Which of these 9 crystals that contain silicon reaches an effective electron mass of 0.28 mₑ within 0.01 mₑ? Running them in turn with mBJ in VASP. Relaxation was done separately, with PBEsol.

Band gap of the candidates, from earlier calculations:

```
candidate	structure	band gap (eV)
ZnSiN2	R-3m	3.7
HfSiC2	P6_3mc	1.7
Si3N4	P6_3/m	5.8
Si3SnO8	C2/m	5.0
ZrSi2SnO8	I-4m2	4.5
SiGe	zinc blende	1.2
Si3GeAs4O2	P1	1.3
Si4SnC5	Imm2	1.7
Si5SnC6	Cm	1.8
```

For crystals that contain silicon, a larger band gap mostly goes with a larger effective electron mass. That is from earlier results. We use it to pick the next candidate.

1. First candidate: Si4SnC5. Effective electron mass: 0.33 mₑ.
2. Too high. Next comes SiGe, whose band gap is smaller at 1.2 eV. Its result is 0.29 mₑ.

This is the one. We stop here.